To find the pressure that brings the lattice parameter a of MoC (P6_3/mmc) to 2.867 Å within 0.002 Å, a series of HSE06 calculations was run in the unnamed code. Calculations are, however, available only at 0, 4, 8 and 12 GPa, so the answer must be drawn from these settings alone.

We begin at 0 GPa, which gives 2.889 Å. 8 GPa is the setting taken next. The reasoning is straightforward: the value is at present too high, and pressure usually shortens the lattice parameters. At 8 GPa the calculation gives 2.868 Å. As this is within the tolerance of the target, the search is complete, having required two runs in all.